### Which of the crystals of space group P4/nmm reaches the wanted shear modulus?

This report follows a search among 8 crystals of space group P4/nmm. The target is a shear modulus of 9 GPa within 1 GPa, and we calculate each candidate with r2SCAN in GPAW.

Earlier calculations provide the volume per atom of each candidate, listed below.

<table>
<tr><th>candidate</th><th>volume per atom (Å³)</th></tr>
<tr><td>NaTiAs</td><td>20.980</td></tr>
<tr><td>KMnAs</td><td>24.720</td></tr>
<tr><td>CsLiBr2</td><td>33.593</td></tr>
<tr><td>NaCuSe</td><td>18.790</td></tr>
<tr><td>CoSiGe</td><td>13.580</td></tr>
<tr><td>KNaSe</td><td>31.424</td></tr>
<tr><td>CsLiCl2</td><td>28.431</td></tr>
<tr><td>NaCuS</td><td>16.695</td></tr>
</table>

The choice follows a trend from earlier results for crystals of space group P4/nmm: where the volume per atom is larger, the shear modulus is mostly lower.

1. We start with NaTiAs, which gives 24 GPa.
2. The result is too high, so we move to a crystal with a larger volume per atom: CsLiCl2, with 28.431 Å³. It gives 8 GPa.

The result identifies this crystal as the one sought, which completes the search.